Task: find, among 13 crystals that contain magnesium, a crystal whose minimum direct gap is 0.53 eV (tolerance 0.10 eV). Method: r2SCAN, program: VASP, one candidate per run. The structures used here are those relaxed with PBE. The table below gives the known mean atomic mass of each candidate.

| candidate | structure | mean atomic mass (u) |
|---|---|---|
| MgTiO3 | R3m | 24.03 |
| La2MgTiO6 | R-3 | 44.60 |
| MgZn5O6 | P3m1 | 37.27 |
| Mg2AsBr | R3m | 50.86 |
| MgZn4O5 | R-3m | 36.58 |
| Mg3ZnSe4 | Cm | 56.77 |
| Mg2Pb | antifluorite | 85.27 |
| Mg5TeSe4 | I-4m2 | 56.50 |
| Mg2Al2O5 | P-1 | 20.29 |
| MgZrO3 | R3c | 32.71 |
| MgZn2Hg3S6 | P3m1 | 79.10 |
| MgAl4CdO8 | F-43m | 26.62 |
| SrMg2Sb2 | P-3m1 | 75.95 |

Within crystals that contain magnesium, earlier results show that candidates with a higher mean atomic mass mostly have a smaller minimum direct gap. The next candidate is chosen accordingly.

MgAl4CdO8 is calculated first and gives 4.12 eV.

The last result is too high, so the next candidate has a higher mean atomic mass: SrMg2Sb2, with 75.95 u. It gives 2.03 eV.

Since the value exceeds the target, we move to a higher mean atomic mass and take Mg2Pb, whose mean atomic mass is 85.27 u. The result is 0.43 eV.

This is the crystal that was looked for. The search took three runs.